The task is to find the biaxial strain in the (0001) plane at which the minimum direct gap of CuH (wurtzite) reaches 1.611 eV, to within 0.008 eV. Calculations with TPSS in VASP 6.6.1 are used to answer it. The geometries used here are those obtained from an earlier relaxation with PBEsol. The settings that can be calculated are -2.4, -1.2, 0, +1.2 and +2.4 %. Values in between cannot be run.

A first calculation at 0 % yields 1.525 eV. This is too low, and a single run does not show which way to go, so a second run was made at -2.4 %. It gives 1.608 eV. That is close enough to the target, and the search stops at this point.